## The minimum direct gap of crystals that contain sulfur and a search for a set value

Goal: a minimum direct gap of 2.62 eV, within 0.05 eV, among 8 crystals that contain sulfur. Candidates are calculated singly with PBEsol0 in PySCF 2.15.1. All calculations start from structures that had been relaxed with rev-vdW-DF2. Each candidate comes with its mean atomic mass, which is already known:

```
candidate     structure  mean atomic mass (u)
Ge2Sn2Se3S           Pm                 81.46
Ge4Te2SeS            Pm                 82.09
MoS2           P6_3/mmc                 53.36
HfS2           P6_3/mmc                 80.87
Ge2Sn2Te2SeS         Pm                 93.61
WMoS4             P-6m2                 68.01
Ge3SnSe2S2           Pm                 69.83
WMoTe3S            P3m1                115.77
```

Guide for the search: in earlier results for crystals that contain sulfur, a higher mean atomic mass mostly came with a smaller minimum direct gap.

1. Starting with WMoTe3S, the minimum direct gap comes out as 1.44 eV.
2. The value falls short of the target. A crystal with a lower mean atomic mass is next, Ge2Sn2Se3S with 81.46 u, and it gives 1.94 eV.
3. Too low, so we move to a lower mean atomic mass. For WMoS4, with 68.01 u, the result is 2.63 eV.

This crystal is the one sought, and the search ends.